Finding the biaxial strain in the (010) plane that gives NaIO2F2 (Cmcm) a wanted band gap

We want to find the biaxial strain in the (010) plane at which NaIO2F2 (Cmcm) attains a band gap of 4.151 eV, to within 0.009 eV. This is done with a series of calculations using LDA in GPAW. The structures used here were not relaxed with the same method but had been relaxed beforehand with PBEsol. The settings available for the runs are limited to -1.2, 0, +1.2 and +2.4 %.

The first run, at 0 %, gives 4.039 eV. Because the value falls short of the target and one point alone does not reveal the trend, we add a run at +1.2 %, which yields 4.097 eV.

If the last two results are joined by a straight line, the target falls at about +2.3 %. The closest setting on offer is +2.4 %, which gives 4.157 eV. Since this is within the tolerance, no further runs are needed, and the search ends after three runs.

For reference, every run discussed so far is collected in the following table, in the order in which it was carried out.

| strain (%) | band gap (eV) |
|---|---|
| 0 | 4.039 |
| 1.2 | 4.097 |
| 2.4 | 4.157 |